## Searching crystals of space group P3m1 that contain oxygen for a chosen minimum direct gap

This search goes through 8 crystals of space group P3m1 that contain oxygen, calculating one minimum direct gap at a time with PW91 in GPAW, until one comes within 0.1 eV of 3.5 eV. The crystal structures were relaxed beforehand with PBE, a different method from the one used for these calculations.

Here are the candidates with their mean atomic mass, which is known in advance.

| candidate | mean atomic mass (u) |
|---|---|
| La2LuYO6 | 64 |
| MgZnO2 | 30 |
| SrLiLaHf3O9 | 61 |
| LaLuO3 | 72 |
| LiLaHf3PbO9 | 69 |
| MgZn4CdO6 | 41 |
| MgZn4SnO6 | 42 |
| LaLuSO2 | 76 |

The choice of candidate is guided by earlier results for crystals of space group P3m1 that contain oxygen, in which a higher mean atomic mass mostly came with a larger minimum direct gap.

The first candidate is MgZn4CdO6, with a minimum direct gap of 0.4 eV. Since the result is below the target, we look for a higher mean atomic mass. LaLuO3, at 72 u, gives 3.7 eV. Drawing a straight line through the previous two points, the target should be near a mean atomic mass of 70 u. The nearest remaining candidate is LiLaHf3PbO9, at 69 u, which gives 3.6 eV. That is close enough to 3.5 eV, and the search among the crystals is complete.